Finding a target band gap among crystals that contain tellurium

Which of these 12 crystals that contain tellurium has a band gap of 1.67 eV, within 0.09 eV? Each candidate is calculated in turn, with r2SCAN in VASP.

The table gives the mean atomic mass, known for all candidates.

| candidate | mean atomic mass (u) |
|---|---|
| CdSnTe2 (P4/mmm) | 121.58 |
| Zn2BeCdTe2Se2 (Cmm2) | 83.17 |
| Ga2Au2TeS3 (C2) | 94.65 |
| ZnHg2TeS2 (Imm2) | 109.71 |
| Cd3Te2Se (P31m) | 111.90 |
| Mg4TeS3 (Cm) | 40.12 |
| Ge3Te2Se (P-3m1) | 92.01 |
| Cu2HgSiTe4 (I-4) | 108.27 |
| Sn2Pb2TeSe2S (P4/mmm) | 121.18 |
| Cd10Te8SeS (Pm) | 112.80 |
| NbTe (NiAs type) | 110.25 |
| MgZnTe2 (Cm) | 86.22 |

Earlier data on crystals that contain tellurium help here. Those with a higher mean atomic mass tend to have a smaller band gap. So the mean atomic mass points to the next candidate. For Cu2HgSiTe4, the first candidate, the calculation gives 0.49 eV. Too low. Next comes a crystal with a lower mean atomic mass, Zn2BeCdTe2Se2 (83.17 u). Result: 1.67 eV. That is close enough to 1.67 eV. This crystal is the answer.